Searching among tin vacancies for a target defect formation energy

Which of these 12 tin vacancies has a defect formation energy of 11.1 eV, within 0.4 eV? To answer that, the candidates were calculated one at a time with SevenNet-0 in SevenNet.

Here is the outward shift of the neighbours of each candidate, taken from earlier calculations:

| candidate | crystal structure | defect | mean outward shift of neighbours (Å) |
|---|---|---|---|
| Si3Sn | P3m1 | Sn vacancy, cell of 35 atoms | -0.4 |
| SiGe7Sn2 | Cm | Sn vacancy (next to 4 Ge), cell of 29 atoms | -0.4 |
| InAg6Sn | Pmm2 | Sn vacancy, cell of 31 atoms | -0.1 |
| SrSnO3 | Imma | Sn vacancy, cell of 29 atoms | 0.1 |
| Os3Sn15O14 | Cm | Sn vacancy (site 5 of 11), cell of 31 atoms | 0.3 |
| TiSn3SeS7 | – | Sn vacancy (next to 5 S and 1 Se), sheet, cell of 35 atoms | 0.0 |
| HfSnO4 | Cmmm | Sn vacancy, cell of 23 atoms | 0.2 |
| Nb3Sn | Pm-3n | Sn vacancy, cell of 31 atoms | 0.0 |
| SiGeSn2O8 | Cmm2 | Sn vacancy (site 1 of 2), cell of 23 atoms | 0.1 |
| GeSn3O8 | Pmmm | Sn vacancy (site 3 of 3), cell of 23 atoms | 0.0 |
| SnTe | rock salt | Sn vacancy, cell of 31 atoms | 0.0 |
| Sn2SO3 | R-3m | Sn vacancy (6-fold site), cell of 23 atoms | 0.3 |

Earlier results for tin vacancies show that those with a larger outward shift of the neighbours mostly have a higher defect formation energy. That gives a sensible way to choose which candidate to try.

Starting with the Sn vacancy in SiGe7Sn2, the calculated defect formation energy is 1.1 eV.

That is too low, so the next candidate should have a larger outward shift of the neighbours: the Sn vacancy in SrSnO3, with an outward shift of the neighbours of 0.1 Å. It gives 9.9 eV.

A straight line through the last two results puts the target at an outward shift of the neighbours of about 0.2 Å. Of the crystals left, the Sn vacancy in HfSnO4 comes nearest (0.2 Å), and it gives 10.9 eV.

That is close enough to 11.1 eV, so the search stops with this crystal.